**Tuning the lattice parameter c of In4NiCu7 (P-3m1) by pressure**

Using r2SCAN in VASP 6.6.1, we look for the pressure at which the lattice parameter c of In4NiCu7 (P-3m1) comes to 10.5446 Å, with a tolerance of 0.0200 Å. We can only run the calculations at 0, 4, 8, 12 and 16 GPa.

The first run, at 0 GPa, gives 10.8530 Å.
So far the result is too high. We know that pressure usually shortens the lattice parameters. This points to 8 GPa, which yields 10.6265 Å.
Drawing a straight line through the last two results, we place the target at about 10.9 GPa. At 12 GPa, the nearest setting we can use, the result is 10.5378 Å.
This lies within the tolerance of the target, so the search ends after three runs.